Adjusting biaxial strain in its plane to reach a target minimum direct gap in WMoTeS3 (single layer)

Using optB88-vdW in CP2K, runs on WMoTeS3 (single layer) are made at several values of biaxial strain in its plane until the minimum direct gap comes to 1.414 eV, within 0.010 eV. Structural relaxation was carried out separately, with r2SCAN, before the present calculations. It should be recorded that runs were possible at 0, +0.8, +1.6 and +3.2 % and at no other settings.

Starting at +3.2 %, the calculation yielded 1.187 eV.

Because the first run was made at the extreme setting and its result was too low, the search can proceed in one direction only. The run at +1.6 % followed and gave 1.312 eV.

The last two results, joined by a straight line, indicate roughly +0.29 %. At 0 %, the closest setting, the result was 1.416 eV.

The target is thus met within the tolerance, and the search concludes.